Finding the share of As replaced by Sb that gives GaIn4As5 (Imm2) the wanted lattice parameter a

We look for the share of As replaced by Sb that gives GaIn4As5 (Imm2) a lattice parameter a of 4.4630 Å, within 0.0200 Å, using LDA calculations in CP2K. Keep in mind that calculations are possible at 0, 40, 60, 80 and 100 % only.

The search begins at 60 %, which gives 4.3949 Å.

Next, to find out which way to move from a value that is too low, we run at 80 %: 4.4577 Å.

That is close enough to 4.4630 Å to lie within the tolerance, so the search stops after two runs.